Selecting among crystals that contain niobium by mean nearest-neighbour distance

We look among 11 crystals that contain niobium for one with a mean nearest-neighbour distance of 2.7173 Å, to within 0.0300 Å. Each candidate is calculated separately with PET-OMAD-S in UPET.

For each candidate the mean atomic mass is known in advance. The values are as follows.

| candidate | structure | mean atomic mass (u) |
|---|---|---|
| NbCu | P4/mmm | 78 |
| TaNb3N4 | C2 | 64 |
| Ta2NbVO10 | Pm | 48 |
| TiNb2N3 | Cmcm | 46 |
| NbRuN2 | Pmm2 | 55 |
| Zr2TiNbSi4 | Pm | 54 |
| TaNb | CsCl type | 137 |
| TaNbC2 | Cm | 74 |
| Nb3Te4 | P6_3/m | 113 |
| LaNbO4 | C2/c | 49 |
| Ta2NbW3 | Cmmm | 168 |

Among crystals that contain niobium, a higher mean atomic mass has mostly gone with a larger mean nearest-neighbour distance in earlier results, and this guides which candidate to try next.

1. Run 1: NbRuN2, giving 2.1081 Å.
2. That is below the target, so the next candidate should have a higher mean atomic mass: Nb3Te4, whose mean atomic mass is 113 u. It gives 2.7907 Å.
3. Since the value is too high, the next choice is NbCu, whose mean atomic mass of 78 u is lower. It yields 2.7355 Å.

That result is within the tolerance, so this crystal is the one sought.